**Which of the crystals of space group Pm reaches the target effective hole mass**

Among 10 crystals of space group Pm, we look for an effective hole mass of 0.982 mₑ, within 0.040 mₑ, and run LDA in CP2K 2026.2 on one candidate at a time. Earlier calculations give the band gap of each candidate, as the table lists.

```
candidate,band gap (eV)
Sc2AlGa4InAs8,0.503
CdSiH2O4,2.320
GaInB2N4,0.775
Si3Ge2SnN8,3.107
MoSeS,0.619
Zn5HgSe6,0.566
MgZn2Al2Si3N8,2.363
Al4AsP3,0.375
Zn2CdHgS4,0.677
Ga8Se7S,0.798
```

The search draws on earlier results for crystals of space group Pm, in which the effective hole mass is mostly larger where the band gap is larger. For Ga8Se7S, the first candidate, we obtain an effective hole mass of 0.214 mₑ. Too low. The next candidate, MgZn2Al2Si3N8, has a larger band gap (2.363 eV) and yields 0.990 mₑ. This crystal is the one the search looks for, so it ends here.